## Matching a target maximum zone-centre phonon frequency without LO shift in SnP (rock salt) by varying the strain along [001] under uniaxial stress

The strain along [001] under uniaxial stress is sought at which the maximum zone-centre phonon frequency without LO shift of SnP (rock salt) reaches 230.87 cm⁻¹, within 6.00 cm⁻¹. This is answered by calculations with MACE-MPA-0 in MACE. Available settings: -4.5, -3, -1.5 and 0 %. No other settings can be run.

A first run at -1.5 % gives 158.83 cm⁻¹. Too low a value is obtained. One run does not show the direction. A second run is therefore made at 0 %, with 118.18 cm⁻¹. A straight line through the last two runs reaches the target at about -4.2 %. The nearest available setting is -4.5 %. It gives 228.86 cm⁻¹. With this, the tolerance is met after three runs. No further runs are made.